Calculations with PBE in VASP were made for one candidate after another, to find among 8 crystals of space group Aem2 that contain selenium one with a lattice parameter c of 12.1050 Å within 0.0500 Å. For all candidates, the mean atomic mass had been known in advance:

```
candidate,mean atomic mass (u)
GaInCu2Se4,78.4
Zn4TeSe2S,72.4
Cu2ZnSnSe4,78.4
In2CdTe2Se2,107.9
Li3PSeS3,28.4
Mg2ZnHgTe3Se,97.0
In2CdSe4,94.0
ZnAl2Se4,62.2
```

In earlier results for crystals of space group Aem2 that contain selenium, those with a higher mean atomic mass had mostly shown a larger lattice parameter c. The candidates were selected on this basis. The search started with ZnAl2Se4, for which the result was 11.0143 Å. The result fell short of the target, and Mg2ZnHgTe3Se, whose mean atomic mass was 97.0 u, was chosen for its higher mean atomic mass. It gave 12.5816 Å. A linear estimate through the last two results suggested a mean atomic mass near 86.4 u. The nearest remaining candidate, In2CdSe4 at 94.0 u, yielded 11.8242 Å. The search was stopped at this point. Judged by the results and by the rule behind the search, the crystal sought should have had a mean atomic mass from 94.0 u to 97.0 u. None of the untried candidates lay within these bounds. The closest value recorded, 11.8242 Å, belonged to In2CdSe4.